## Search among crystals of space group R3m for a set elastic constant C44

The search covers 12 crystals of space group R3m, and ends when a candidate with an elastic constant C44 of 115 GPa, within 2 GPa, is found. Each SevenNet-0 calculation is done in SevenNet.

The mean nearest-neighbour distance of each candidate, known from earlier calculations, is listed below.

```
candidate     mean nearest-neighbour distance (Å)
NaBiTeSe                                     3.07
Ga2In3Sb2As3                                 2.63
BaTiO2                                       2.08
Al3Ga2BiAs4                                  2.50
In2Pd                                        2.78
Ti4CrFe2Pt                                   2.56
LiAlSe2                                      2.37
MgScGaO4                                     1.99
BaZrO2                                       2.20
Mg2ZnCd2Te5                                  2.79
ScAlO3                                       1.93
Al5AsP2N2                                    2.12
```

In earlier results for crystals of space group R3m, those with a larger mean nearest-neighbour distance have mostly had a lower elastic constant C44. This trend, which holds for crystals of space group R3m, is used to guide the choice. The search starts with BaTiO2, which gives 21 GPa. Too low, so ScAlO3 is chosen next for its smaller mean nearest-neighbour distance of 1.93 Å. Its result is 115 GPa. That matches the target of 115 GPa, and the search stops after two runs.